The aim was a volume per atom of 10.668 Å³ for MgSiN2 (Pna2_1), within 0.020 Å³, by varying the biaxial strain in the (100) plane. Calculations used PBEsol in VASP. Only -3, -2, -1 and 0 % are available as settings for the runs.

The run at −2 % gives 10.389 Å³. It is known that stretching a crystal usually gives it more volume. The result so far was too low, so the next setting was 0 %. This gave 10.655 Å³. The result is close enough to 10.668 Å³, so no further runs were needed.